The question is which pressure gives TaAl2Ni (I4/mmm) a lattice parameter c of 7.7348 Å, allowing a deviation of 0.0050 Å. I answer it with VASP 6.6.1, at the PBEsol level. Calculations can be done at 0, 1.5, 3, 4.5 and 6 GPa and at no other settings.

The first run, at 6 GPa, gives 7.6813 Å. Because pressure usually shortens the lattice parameters, a value that is too low tells me which side to search. I choose 3 GPa and obtain 7.7315 Å. The result falls inside the tolerance, and I stop the search at this point.